**Search among films with (11-20) faces for a target ionisation energy**

The question is which of 11 films with (11-20) faces has an ionisation energy of 4.880 eV, within 0.060 eV. The ionisation energy is calculated with PBE in VASP 6.6.1, one candidate at a time. The following table gives the band gap of the candidates. These values come from earlier calculations.

\begin{tabular}{lrrr}
\hline
candidate & crystal structure & film & band gap (eV) \\
\hline
SnPb4Se3S2(11-20) & R-3m & 6.5 Å & 0.161 \\
Sn2SeS(11-20) & R-3m & 8.4 Å & 0.930 \\
Ge2SnTeSe2(11-20) & P3m1 & 8.3 Å & 0.793 \\
LiBC(11-20) & P6\_3/mmc & 5.5 Å & 0.814 \\
Mg2GeSe3(11-20) & P-3m1 & 7.9 Å & 1.217 \\
Al4C3(11-20) & R-3m & 6.7 Å & 1.454 \\
Zn4CdSeS4(11-20) & R3m & 7.9 Å & 2.023 \\
AlGaSbP(11-20) & P3m1 & 8.3 Å & 1.182 \\
Ga5As2P3(11-20) & R3m & 4.0 Å & 1.772 \\
ScCuS2(11-20) & P3m1 & 7.5 Å & 1.450 \\
AlN(11-20) & – & 8 Å, Al at the surface & 2.687 \\
\hline
\end{tabular}

Among films with (11-20) faces, a larger band gap mostly goes with a higher ionisation energy. Earlier results show this. The search uses it as a guide.

The search starts with Sn2SeS(11-20). The calculated ionisation energy is 4.602 eV. The last result is too low. A crystal with a larger band gap is next. This is Mg2GeSe3(11-20), with a band gap of 1.217 eV. It gives 4.866 eV. This is the crystal looked for. The search concludes.